Problem: among 14 crystals of space group R3m that contain selenium, find one with a formation energy within 0.0300 eV/atom of −0.9452 eV/atom. Method: PET-MAD-S 1.6+D3(BJ), in UPET, calculating one candidate after another.

For each candidate, the mean nearest-neighbour distance is available from earlier calculations, as listed here.

```json
[
  {"candidate": "MgZn6Se7", "mean nearest-neighbour distance (Å)": 2.445},
  {"candidate": "BiPTe2Se", "mean nearest-neighbour distance (Å)": 2.857},
  {"candidate": "Mg2Zn3SeS4", "mean nearest-neighbour distance (Å)": 2.364},
  {"candidate": "MoSeS", "mean nearest-neighbour distance (Å)": 2.447},
  {"candidate": "Al4TeSe2S", "mean nearest-neighbour distance (Å)": 2.467},
  {"candidate": "Zn2CdHgSe4", "mean nearest-neighbour distance (Å)": 2.509},
  {"candidate": "ZnInAsSe", "mean nearest-neighbour distance (Å)": 2.482},
  {"candidate": "InBi3Se3S3", "mean nearest-neighbour distance (Å)": 2.778},
  {"candidate": "Zn2TeSe", "mean nearest-neighbour distance (Å)": 2.491},
  {"candidate": "MgHgTeSe", "mean nearest-neighbour distance (Å)": 2.684},
  {"candidate": "GaBiTeSe2", "mean nearest-neighbour distance (Å)": 2.790},
  {"candidate": "Zn4Te3Se", "mean nearest-neighbour distance (Å)": 2.556},
  {"candidate": "BiSb3Te3Se3", "mean nearest-neighbour distance (Å)": 2.936},
  {"candidate": "ScBiTe2Se", "mean nearest-neighbour distance (Å)": 2.896}
]
```

Earlier calculations on crystals of space group R3m that contain selenium show that the formation energy mostly increases with the mean nearest-neighbour distance. This rule, which we apply only to crystals of space group R3m that contain selenium, guides the choice.

1. The first candidate is InBi3Se3S3, and its formation energy comes out as −0.5315 eV/atom.
2. Too high. We therefore choose Zn2TeSe, whose mean nearest-neighbour distance is smaller (2.491 Å), and find −0.6857 eV/atom.
3. This is too high, so we turn to a crystal with a smaller mean nearest-neighbour distance: Mg2Zn3SeS4, with 2.364 Å. It gives −1.2673 eV/atom.
4. The linear estimate from the last two results is a mean nearest-neighbour distance of about 2.434 Å. We take MgZn6Se7, whose mean nearest-neighbour distance of 2.445 Å is nearest, and obtain −0.9392 eV/atom.

After four runs, MgZn6Se7 reaches −0.9392 eV/atom, which meets the target.